### Finding the thickness of a film with (001) faces that gives SiO2 (rutile) its target minimum direct gap

This search fixes the thickness of a film with (001) faces for which SiO2 (rutile) reaches a minimum direct gap of 3.05 eV, give or take 0.01 eV. Calculations: r2SCAN, VASP. The setup allows runs at 4, 6.7, 9.4 and 12.1 Å and at no other settings.

We begin with 9.4 Å, which yields 3.31 eV. Too high so far, and the direction is unclear from a single run. We add a run at 6.7 Å: 3.23 eV. Still short of the target after a step in the right direction. A run further on, at 4 Å, gives 3.05 eV. That lies close enough to 3.05 eV, and the search ends after three runs.